### Selection of a crystal with a target ionisation energy from sheets that contain tin

Calculations with HSE03 in VASP 6.6.1 are used to identify which of 10 sheets that contain tin has an ionisation energy of 7.323 eV, within 0.020 eV. The candidates are treated one at a time. All values refer to crystal structures that had been relaxed with PBE in an earlier step. The table below gives, for each candidate, the band gap from earlier calculations.

| candidate | band gap (eV) |
|---|---|
| TiSn2S6 | 1.2 |
| ZrSn2S6 | 1.6 |
| SnS2 | 2.2 |
| ZrTiSnS6 | 1.1 |
| HfSnS4 | 1.0 |
| SnO2 | 3.8 |
| ZrSn3SeS7 | 1.2 |
| HfSn2S6 | 1.6 |
| PtSnSe4 | 1.4 |
| GeSnCl4 | 3.1 |

For sheets that contain tin, earlier results indicate that the ionisation energy is mostly higher where the band gap is larger. The choice of the next candidate follows this.

The search begins with TiSn2S6, which gives 6.916 eV. The result lies below the target. Moving to a larger band gap, the next candidate is ZrSn2S6, at 1.6 eV, and it gives 7.171 eV. With the value too low, SnS2 is chosen next for its larger band gap of 2.2 eV. Its result is 7.294 eV. Since the value is too low, a candidate with a larger band gap follows, namely GeSnCl4 with 3.1 eV. The calculation gives 7.323 eV. This crystal is the one looked for, and no further candidates need to be examined.